At which biaxial strain in the (0001) plane does the minimum direct gap of Mg3ZnO4 (R3m) come to 2.459 eV within 0.006 eV? This was determined from a series of AM05 calculations performed with SIESTA 5.4.2. All calculations used structures that had been relaxed beforehand with PBE. Runs are available at -1, 0, +1 and +2 % and at no other settings.

Starting at 0 %, we obtain 2.424 eV. As the result lies below the target and one point alone does not show which way to proceed, we tried +2 % next, obtaining 2.333 eV. A linear estimate based on the last two points places the target near -0.8 %. We therefore ran at -1 %, the closest setting available, and obtained 2.461 eV. With the target of 2.459 eV now matched within the tolerance, the search ends after three runs.